Searching crystals that contain yttrium for a chosen volume per atom

To find which of 10 crystals that contain yttrium reached a volume per atom of 10.2 Å³, within 0.4 Å³, candidates were calculated singly with SevenNet-0 in SevenNet 0.13.0.

The table gives the mean atomic mass of each candidate, known in advance.

| candidate | mean atomic mass (u) |
|---|---|
| Y2CoSn8 (P4/mmm) | 107.86 |
| Y2HfGeO7 (Cm) | 49.18 |
| LaYTe2O2 (Aea2) | 85.84 |
| YAuAs2 (P4/nmm) | 108.93 |
| YSc2Al3O9 (Cmmm) | 26.92 |
| La3YO6 (Pm) | 60.16 |
| Y3InP3N (P4/mmm) | 61.06 |
| YScN2 (C2/m) | 40.47 |
| YGaN2 (P-4m2) | 46.66 |
| YSc4N5 (R-3m) | 33.88 |

This rule held for crystals that contain yttrium in earlier results: those with a higher mean atomic mass mostly had a larger volume per atom. It shaped the order of the search. The calculation for Y2HfGeO7, the first candidate, gave 15.5 Å³. Since the value was above the target, YSc4N5 was tried next, with a lower mean atomic mass of 33.88 u. The result was 12.2 Å³. That was too high, so the next candidate had a lower mean atomic mass: YSc2Al3O9, with 26.92 u. It gave 10.1 Å³. That was close enough to 10.2 Å³, so this crystal was the one the search had been looking for. It took three runs.